The task is to find, among 9 crystals of space group Imm2 that contain sulfur, one whose density is 6.1 g/cm³, within 0.1 g/cm³. I calculate candidates one by one with PET-MAD-S 1.6 in UPET.

I start from the known mean atomic mass of the candidates, listed here.

| candidate | mean atomic mass (u) |
|---|---|
| ZnHg2S3 | 94 |
| Cd5TeSeS3 | 86 |
| Zr2SeS | 73 |
| Hf2SeS | 117 |
| Li2Bi2Se3S | 88 |
| Ti2SeS | 52 |
| Be4HgSe4S | 58 |
| In4Cu4Se5S3 | 75 |
| Hg5Te4S | 155 |

For crystals of space group Imm2 that contain sulfur, earlier results show the mean atomic mass and the density mostly rising together. I use this to pick the next candidate.

My first calculation is for Ti2SeS and gives 5.4 g/cm³. The value is too low. Next is Be4HgSe4S, with a higher mean atomic mass of 58 u, and it gives 5.2 g/cm³. With Be4HgSe4S, the result gets worse instead of better, so the mean atomic mass does not settle everything. Since the result lies below the target, I pick In4Cu4Se5S3, whose mean atomic mass is higher at 75 u. It gives 5.4 g/cm³. That is too low, so I take a crystal with a higher mean atomic mass next: Li2Bi2Se3S, whose mean atomic mass is 88 u. It gives 6.1 g/cm³. It falls within the tolerance, so this crystal is the one, found after four runs.